This search asks which strain along [0001] under uniaxial stress gives Sc2Ge2Te5 (P-3m1) a minimum direct gap of 0.790 eV, to within 0.005 eV. Each step is a rev-vdW-DF2 calculation in Quantum ESPRESSO 7.5. Only the settings -0.75, 0, +0.75 and +1.5 % are available for calculation.

Starting at 0 %, we get 0.760 eV. The value falls short, but a single point gives no direction. A second run at +1.5 % yields 0.825 eV. A straight line through the last two runs reaches the target at about +0.69 %. The nearest available setting is +0.75 %, and it gives 0.793 eV. That meets the target of 0.790 eV within the tolerance, so no further runs are needed.

For reference, the table gathers all of these runs in the order they happened.

| strain (%) | minimum direct gap (eV) |
|---|---|
| 0 | 0.760 |
| 1.5 | 0.825 |
| 0.75 | 0.793 |